## Targeting a prescribed volume per atom of Sb4Te3Se3 (C2/m) via the share of Te replaced by S

Calculations with PBEsol+D3 (SIESTA 5.4.2) are used to find the share of Te replaced by S that brings the volume per atom of Sb4Te3Se3 (C2/m) to 28.302 Å³, within 0.300 Å³. Calculations are available only at the following settings: 0, 33.3, 66.7 and 100 %.

Starting at 66.7 %, the calculation returns 25.884 Å³. Too low. To determine the trend, a second run is made at 33.3 %, yielding 27.289 Å³.

A linear fit to the two most recent results places the target near 9 %. At 0 %, the nearest setting available, the result is 29.005 Å³. Neither 0 % nor 33.3 %, two neighbouring settings whose results enclose the target of 28.302 Å³, comes within the tolerance. 0 % is closest, with 29.005 Å³. By linear interpolation, the target would be reached at about 14 %.

The complete run sequence, in order of execution, is given below.

| share replaced (%) | volume per atom (Å³) |
|---|---|
| 66.7 | 25.884 |
| 33.3 | 27.289 |
| 0 | 29.005 |